# Screening crystals that contain arsenic for a given band gap

Which of these 13 crystals that contain arsenic comes to a band gap of 1.17 eV, within 0.05 eV? Each is calculated in turn with HSE06 using PySCF. Before these calculations, the crystal structures had been relaxed with PBE.

The mean atomic mass of each candidate is already known and listed below.

```
candidate   structure  mean atomic mass (u)
Cd2AsCl          P3m1                 83.80
Al2SbAs          P3m1                 62.66
In3AsP2          P3m1                 80.22
AlIn2Sb2As       P3m1                 95.84
Al4As3P          Amm2                 45.46
In3SbAs2         P3m1                102.68
GaIn2As3         P3m1                 87.35
Ga4SbAsP2       P-42m                 67.19
In2SbAs          P3m1                106.58
AlAsN2           P3m1                 32.48
Ga3AlAs4        P-43m                 66.98
In4AsP3          Amm2                 78.39
Sb3As            R-3m                110.05
```

Previous work on crystals that contain arsenic shows that their mean atomic masses and band gaps mostly move in opposite directions, which guides the selection.

1. First comes In3SbAs2, whose band gap is 0.00 eV.
2. The result is below the target. We turn to Ga3AlAs4, whose mean atomic mass is lower at 66.98 u, and obtain 1.17 eV.

The search stops here, since this crystal meets the requirement. It took two runs.